This search covers 14 crystals that contain germanium. The goal is a Debye temperature of 251.8 K within 10.0 K, and we calculate candidates one at a time using SevenNet-l3i5+D3(BJ) in SevenNet. The mean atomic mass of each candidate is known beforehand and is shown below.

| candidate | mean atomic mass (u) |
|---|---|
| HfGeO4 (Cmmm) | 52.5 |
| Mg2TiGeO6 (Cc) | 26.5 |
| ZrHfSiGeO8 (I-4) | 41.5 |
| Zr2NiPtGe2 (P-4m2) | 96.9 |
| Mg2TiGeO6 (R3) | 26.5 |
| CdAg2GeSe4 (I-42m) | 89.6 |
| Zn2GePbP4 (I-4) | 66.8 |
| Si2GePbO8 (C2) | 38.7 |
| Ti2NiPtGe2 (P-4m2) | 82.5 |
| Hf2SiGeO8 (I-4m2) | 48.8 |
| NbRhGe (half-Heusler) | 89.5 |
| Li2CdGeSe4 (I-42m) | 64.4 |
| GeSn3Bi4O14 (R-3m) | 67.7 |
| Ge3SnBi4O14 (R-3m) | 63.5 |

Earlier results for crystals that contain germanium show that those with a higher mean atomic mass mostly have a lower Debye temperature, which helps choose where to look next.

To start, we calculate Ge3SnBi4O14 and get 419.2 K. Being too high, this points towards a higher mean atomic mass. The candidate NbRhGe, with a mean atomic mass of 89.5 u, gives 257.3 K. With that, the crystal we were after is found, after two runs.